Among 11 crystals of space group P-4m2, we want the one whose band gap lies within 0.070 eV of 0.301 eV. We calculate the band gap for one candidate at a time with WC, using FLEUR. The structures used here were first relaxed with PBE. The tabulated values were then calculated on those fixed structures. The mean atomic mass is already known for every candidate and is listed below.

| candidate | mean atomic mass (u) |
|---|---|
| In2PN | 68.66 |
| NaLi2AgS2 | 34.81 |
| Li2ZnCdAs2 | 56.92 |
| GaAlP2 | 39.66 |
| MoSiC2 | 37.01 |
| GaAlSb2 | 85.06 |
| MnCoPd3Pt3 | 127.30 |
| MgZnO2 | 30.42 |
| Al2GaInP4 | 45.30 |
| ZrHf2TiO8 | 52.01 |
| Na4Tl3Cd | 102.19 |

Among crystals of space group P-4m2, a higher mean atomic mass has mostly gone with a smaller band gap in earlier results, and this guides which candidate to try next.

The first candidate is ZrHf2TiO8, and its band gap comes out at 2.270 eV.

Since the value is too high, the next choice is MnCoPd3Pt3, whose mean atomic mass of 127.30 u is higher. It yields 0.000 eV.

That is below the target, so the next candidate should have a lower mean atomic mass: Na4Tl3Cd, whose mean atomic mass is 102.19 u. It gives 0.000 eV.

To bring the value up toward the target, we try a lower mean atomic mass. GaAlSb2, at 85.06 u, gives 0.260 eV.

That result is within the tolerance, so this crystal is the one sought.